The question is which of 11 films that contain gallium has an ionisation energy of 5.985 eV, within 0.080 eV. I calculate the ionisation energy for one candidate at a time with PBEsol in VASP. Before starting, I collect the known band gap of each candidate from earlier calculations in a table.

| candidate | crystal structure | film | band gap (eV) |
|---|---|---|---|
| Al2Ga3Sb3As2(010) | Cm | 4.2 Å | 1.3 |
| AlGa2As3(100) | Imm2 | 10.1 Å | 0.7 |
| Ga2O3(10-11) | R-3c | 8.3 Å | 2.0 |
| AlGaIn3As5(11-20) | R3m | 8.4 Å | 1.1 |
| Ga2Se3(0001) | P6_122 | 9.6 Å | 1.2 |
| Ga4InSb2As3(010) | Cm | 8.4 Å | 0.8 |
| GaInS3(010) | Cc | 13.3 Å | 1.5 |
| NbGaO4(001) | C2/m | 12.6 Å | 3.4 |
| GaInSeS(100) | Pmn2_1 | 5.8 Å | 0.6 |
| GaAlAs2(010) | Pmc2_1 | 13.8 Å | 1.2 |
| GaAgO2(11-20) | P3m1 | 4.7 Å | 1.1 |

Guide for the search: among films that contain gallium, earlier results show that a larger band gap mostly comes with a higher ionisation energy.

1. My first calculation is for Al2Ga3Sb3As2(010). It gives 5.121 eV.
2. The value is below the target. I move to Ga2O3(10-11), whose band gap is larger (2.0 eV), and obtain 7.388 eV.
3. I estimate with a straight line through the last two results that the target lies at a band gap of about 1.6 eV. The nearest remaining candidate, GaInS3(010) (1.5 eV), gives 5.974 eV.

The result is close enough to 5.985 eV, so this crystal is my answer.